Finding the biaxial strain in the (0001) plane that gives SrCeO3 (P3m1) the band gap we want

At which biaxial strain in the (0001) plane does SrCeO3 (P3m1) reach a band gap of 1.959 eV, within 0.005 eV? We answer that by running PBE calculations in VASP 6.6.1. The runs are limited to -3, -2, -1 and 0 %, with nothing in between.

We start at -3 % and get 1.969 eV. Too high on the first try, and that was at the end of the range, so there is nothing further in that direction. We go to -1 %, which comes out at 1.908 eV. The results at -3 % and -1 % straddle the target, so we go to -2 %, between the two, and get 1.946 eV. We end up between -3 % and -2 %, two adjacent settings whose results straddle 1.959 eV. Neither is close enough. If we pick the nearer, that's -3 % at 1.969 eV, and a straight line between the two results crosses the target at around -2.6 %.

For reference, this is the full list of runs, kept in the order we ran them.

| strain (%) | band gap (eV) |
|---|---|
| -3 | 1.969 |
| -1 | 1.908 |
| -2 | 1.946 |